The question to be answered is which of 10 crystals of four elements has an effective hole mass of 0.586 mₑ, within 0.050 mₑ. The effective hole mass is calculated for one candidate at a time with PBEsol in Quantum ESPRESSO 7.5. Prior to these calculations, each crystal structure was relaxed with PBE.

For each candidate, the minimum direct gap has been calculated previously. These values are collected in the table.

```
candidate    structure  minimum direct gap (eV)
ZrHfSi2O8        I-4m2                    4.990
AlInCu2O4         P2/m                    0.979
MgZn5Cd2S8        P3m1                    1.467
Sc2GaInN4         P3m1                    1.304
TaAlPb2O6       P4/mmm                    1.536
MgZn5Cd2Te8       P3m1                    0.785
MgZn5Cd2Se8       P3m1                    0.748
ScAl2GaN4           Cm                    3.087
Zn5PbSe3S3        P3m1                    1.188
ZrTiPb2O6           Cm                    2.793
```

Earlier results for crystals of four elements show that those with a larger minimum direct gap mostly have a larger effective hole mass. This is used to guide the choice of the next candidate.

The first candidate is MgZn5Cd2Te8, and its effective hole mass is found to be 0.248 mₑ. A value below the target calls for a crystal with a larger minimum direct gap. The choice falls on MgZn5Cd2S8 (1.467 eV), which yields 0.531 mₑ. From a linear estimate based on the last two results, the target should be met at a minimum direct gap near 1.600 eV. The closest candidate left is TaAlPb2O6, with 1.536 eV, for which 0.489 mₑ is obtained. The result for TaAlPb2O6 has moved away from the target, contrary to the rule of thumb, so the minimum direct gap is evidently not all that matters. The search is nevertheless continued. Since the result falls short of the target, the next candidate should have a larger minimum direct gap. ZrTiPb2O6 is chosen (2.793 eV), and 0.558 mₑ is obtained. This crystal is therefore the one sought, and the search is ended.